## Finding the biaxial strain in the (010) plane at which NaLi2Bi3S6 (C2/m) reaches a chosen electronic permittivity

The task is to find the biaxial strain in the (010) plane at which NaLi2Bi3S6 (C2/m) has an electronic permittivity of 8.048, allowing a deviation of 0.020. To do so, we perform calculations with r2SCAN in the unnamed plane-wave code. It should be kept in mind that runs are possible at -1.5, 0, +1.5 and +3 % and at no other settings.

To begin with, we try 0 %, and the result is 8.257. The value is above the target, but one run alone does not show which way to move. A second run at +3 % yields 8.039. This is within the tolerance of the target, so the search ends here after two runs.